The pressure at which Ta2O5 (I4/mmm) attains a prescribed density

This search seeks the pressure for which the density of Ta2O5 (I4/mmm) equals 5.62 g/cm³ within 0.01 g/cm³. All runs are PBEsol calculations in GPAW. Only the settings 0, 2, 4 and 6 GPa are available for calculation.

Run 1 is at 0 GPa and gives 5.55 g/cm³. The last result was too low. The relevant physical fact is that pressure raises the density. Accordingly, 4 GPa was chosen next. This run gave 5.70 g/cm³. From a straight line through the last two results, the target lies at about 1.9 GPa. The next run is at 2 GPa and gives 5.62 g/cm³. The target is met within the tolerance. The search ends with this run.